The question: which of 10 crystals that contain selenium has a band gap of 1.09 eV, within 0.06 eV? The band gap is calculated with PBEsol in VASP, for one candidate at a time. Below is the formation energy for each candidate. These values come from earlier calculations.

| candidate | structure | formation energy (eV/atom) |
|---|---|---|
| Pb6TeSe5 | P-6m2 | −0.392 |
| MgCu2SeS2 | I-4m2 | −0.529 |
| MgPbSe2 | R-3m | −0.865 |
| Li2HgSiSe4 | Ama2 | −0.706 |
| Ge4Te3Se | Pm-3m | −0.102 |
| MgCdSe2 | Pmc2_1 | −0.887 |
| MgZnPbSe3 | P3m1 | −0.670 |
| Mg6TeSe3S2 | C2 | −1.202 |
| CdSe2 | Pa-3 | −0.320 |
| In2CuAgTe2Se2 | C2 | −0.290 |

Earlier results for crystals that contain selenium show a pattern. Those with a higher formation energy mostly have a smaller band gap. This guides our choice.

Our first choice is In2CuAgTe2Se2. The calculation gives 0.00 eV. That is too low. So we pick a crystal with a lower formation energy: Li2HgSiSe4, whose formation energy is −0.706 eV/atom. It gives 1.13 eV. This crystal meets the target of 1.09 eV. The search is complete.